Matching a set maximum zone-centre phonon frequency without LO shift within a group of crystals that contain zirconium

Calculations with PET-OMat-S in UPET 0.3.1 search 13 crystals that contain zirconium for a maximum zone-centre phonon frequency without LO shift of 697.27 cm⁻¹, within 20.00 cm⁻¹. One candidate is calculated at a time. For each candidate, the bulk modulus was calculated earlier. These values appear below.

| candidate | bulk modulus (GPa) |
|---|---|
| Zr4ZnPt (C2/m) | 111 |
| Zr4Ta2CN5 (P3m1) | 240 |
| BaZrPI (R3m) | 41 |
| ZrTaC (P3m1) | 167 |
| ZrHfCN (Pm) | 235 |
| Li5ZrP3 (C2/c) | 47 |
| ZrTa2W3C6 (Cm) | 307 |
| ZrTi2VN4 (P4/mmm) | 249 |
| ZrMnInAu (P4mm) | 97 |
| BaZrPCl (R3m) | 43 |
| Zr2InTe3 (P-3m1) | 41 |
| Zr6C5N (C2/m) | 218 |
| Zr3MoN4 (Cmmm) | 253 |

Earlier results for crystals that contain zirconium suggest a rule. A higher bulk modulus mostly comes with a higher maximum zone-centre phonon frequency without LO shift. Candidates were chosen with this in mind.

BaZrPCl is calculated first. Its maximum zone-centre phonon frequency without LO shift comes out as 321.12 cm⁻¹. This falls short of the target. ZrHfCN is chosen next, since its bulk modulus of 235 GPa is higher. The result is 648.73 cm⁻¹. The last two results define a straight line. It reaches the target near a bulk modulus of 263 GPa. Zr3MoN4, with 253 GPa, is closest. It yields 529.83 cm⁻¹. Contrary to the rule of thumb, Zr3MoN4 gives a result further from the target. The bulk modulus does not account for everything. The search continues. Since that is too low, we pick a crystal with a higher bulk modulus, namely ZrTa2W3C6 at 307 GPa. It gives 695.67 cm⁻¹. This is the crystal that was looked for. No further crystals were checked.